We search for the biaxial strain in the (001) plane that brings the in-plane stress of Nb3Mo2CN4 (Amm2) to 6.043 GPa ± 0.800 GPa. All runs use SevenNet-0 in SevenNet. The available settings are -1.5, -0.75, +0.75 and +1.5 %. No other settings can be run.

A first calculation at +0.75 % yields 4.389 GPa. The value so far is too low. Since more stretching needs more tensile stress, the next setting is +1.5 %. It gives 8.564 GPa. The results for +0.75 % and +1.5 % lie on either side of 6.043 GPa. The two settings are neighbours, and both results miss the tolerance. +0.75 % is the closest, with 4.389 GPa. A straight line between the results reaches the target at roughly +1.05 %.